### Finding the pressure that gives Sr2HfSnO6 (P4/m) a chosen band gap

Problem: find the pressure for which the calculated band gap of Sr2HfSnO6 (P4/m) lies within 0.030 eV of 3.308 eV. Method: RPBE, in VASP 6.6.1. Only the following settings are available for runs: 0, 4, 8 and 12 GPa.

The run at 12 GPa comes first and gives 3.753 eV. The result at the extreme setting exceeds the target, which leaves settings on a single side. Of these, 8 GPa is the next to run, and it returns 3.547 eV. From a straight line through the last two points we estimate 3.4 GPa. The closest setting available is 4 GPa, giving 3.316 eV. The value falls within the tolerance, so no further runs are needed. In all, the search took three runs.